The task is to find which of 12 crystals of three elements has a mean nearest-neighbour distance of 2.684 Å, within 0.030 Å. The mean nearest-neighbour distance is calculated for one candidate at a time with r2SCAN in GPAW.

For all candidates, the mean atomic mass is available in advance. The values are as follows.

\begin{tabular}{lr}
\hline
candidate & mean atomic mass (u) \\
\hline
YRh2Ge2 (I4/mmm) & 88.00 \\
Cd2SeS (P4/mmm) & 83.96 \\
Hf3Cu4Ge2 (P-62m) & 103.88 \\
CaAl2C2 (P-3m1) & 23.61 \\
YGaSb2 (P3m1) & 100.54 \\
V2MoO8 (Cmm2) & 29.62 \\
Y3H5C (P-62m) & 31.53 \\
GaInSb2 (P3m1) & 107.02 \\
YAlNi (P-62m) & 58.19 \\
TiTa3C4 (Pm-3m) & 79.85 \\
ZrFe6Ge6 (P6/mmm) & 66.31 \\
Zn3CdO4 (Amm2) & 46.57 \\
\hline
\end{tabular}

In earlier work on crystals of three elements, crystals with a higher mean atomic mass have mostly shown a larger mean nearest-neighbour distance. The next candidate is chosen with this in mind.

The search began with ZrFe6Ge6. Its mean nearest-neighbour distance came out as 2.543 Å. As the value is too low, the search moved to a higher mean atomic mass, choosing TiTa3C4 (79.85 u). The calculation gave 2.217 Å. Against expectation, TiTa3C4 gave a result further from the target. The mean atomic mass does not account for everything, and the search goes on. As the value is too low, the search moved to a higher mean atomic mass, choosing GaInSb2 (107.02 u). The calculation gave 2.703 Å. The result matches the target of 2.684 Å, so this is the crystal that was looked for. The search took three runs.